Of 11 crystals that contain selenium, one is sought whose mean nearest-neighbour distance comes to 2.755 Å, within 0.020 Å. Each candidate is calculated in turn with PET-OMAD-S in UPET. The table lists the known mean atomic mass of every candidate.

```json
[
  {"candidate": "Li3BiSe4 (Cmmm)", "mean atomic mass (u)": 68.21},
  {"candidate": "Mg2ZnSe2S (Cmc2_1)", "mean atomic mass (u)": 50.67},
  {"candidate": "Zn2Pb2TeSe3 (Pm)", "mean atomic mass (u)": 113.71},
  {"candidate": "Ga2Tl2Te3Se (Fmm2)", "mean atomic mass (u)": 126.25},
  {"candidate": "Mg2CdWSe6 (Imm2)", "mean atomic mass (u)": 81.87},
  {"candidate": "Sr2TeSe (P4/mmm)", "mean atomic mass (u)": 95.45},
  {"candidate": "BiSbSe3 (R3m)", "mean atomic mass (u)": 113.53},
  {"candidate": "Cd4Te3Se (R3m)", "mean atomic mass (u)": 113.93},
  {"candidate": "ZnHgSiSe2S2 (P-4)", "mean atomic mass (u)": 73.73},
  {"candidate": "VMoSe5 (I4mm)", "mean atomic mass (u)": 77.39},
  {"candidate": "MgSe2 (Pa-3)", "mean atomic mass (u)": 60.75}
]
```

Among crystals that contain selenium, a higher mean atomic mass has mostly gone with a larger mean nearest-neighbour distance in earlier results, and the search uses this as a guide. The first candidate is VMoSe5, with a mean nearest-neighbour distance of 2.311 Å. This is too low, so the next candidate has a higher mean atomic mass: Cd4Te3Se, at 113.93 u. It gives 2.743 Å. This crystal meets the target of 2.755 Å within the tolerance and is the one that was looked for.